The ionisation energy of AlTe (single layer) as a function of share of Te replaced by Se

The aim is to find the share of Te replaced by Se that brings the ionisation energy of AlTe (single layer) to 5.253 eV, to within 0.010 eV. Calculations use r2SCAN in VASP 6.6.1. We can run at 0, 50, 83.3 and 100 % only.

Starting at 100 %, the calculation yields 5.509 eV. Since the opening run used a limiting setting and its value was too high, only one side is left to try. Running 83.3 % next gives 5.476 eV. Not far enough yet. The next run, at 50 %, yields 5.472 eV. The direction was right, so we push on to 0 %, which gives 5.256 eV. Target reached: 0 % gives 5.256 eV, using four runs in total.